# Determining the pressure needed for a given volume per atom of InAgBr2 (R3m)

Here the aim is to adjust the pressure until the volume per atom of InAgBr2 (R3m) comes within 0.40 Å³ of 30.24 Å³. Each run is a calculation with PBEsol in Quantum ESPRESSO. Only the settings 0, 1, 2, 3 and 4 GPa are available for the calculations.

Our starting point is 0 GPa, which gives 35.27 Å³.

The value so far is too high. We know that pressure lowers the volume per atom, so the next setting to try is 1 GPa. It gives 33.02 Å³.

Assuming a straight line through the two most recent points, we expect the target at about 2.2 GPa. The run at 2 GPa, the nearest available setting, gives 29.98 Å³.

This lies within the tolerance, and we stop the search at this point.